**Locating the pressure at which Y2TaN3O (Immm) attains a given volume per atom**

Using HSE06 in the unnamed plane-wave code, we determined the pressure required for the volume per atom of Y2TaN3O (Immm) to equal 12.625 Å³ within 0.040 Å³. Runs are available at 0, 5, 10 and 15 GPa and at no other settings.

The search started at 0 GPa, where the value obtained was 13.471 Å³. The next setting, 5 GPa, was selected on physical grounds: the value so far was too high, and pressure lowers the volume per atom. This run gave 13.162 Å³. A linear estimate based on the last two runs places the target near 13.7 GPa. We therefore calculated at 15 GPa, the closest available setting, and obtained 12.636 Å³. With this value inside the tolerance, the search was concluded.